The biaxial strain in the (010) plane at which Si2GeO6 (C222) reaches a given band gap

At what biaxial strain in the (010) plane does the band gap of Si2GeO6 (C222) come to 4.337 eV, within 0.010 eV? This is answered by calculations with PBEsol, carried out in VASP. The settings covered by the runs are 0, +1, +2 and +3 %. No other settings can be checked with this data.

Starting at 0 %, the calculation gives 4.588 eV. The first run used a setting at one end of the available range, and its value came out too high. Only settings on one side of it remain, so the next run uses +2 %. It gives 4.443 eV. Following a straight line through the two most recent runs, the target would be met at roughly +3.5 %. At +3 %, the nearest setting, the result is 4.341 eV. This is within the tolerance, and the search ends after three runs.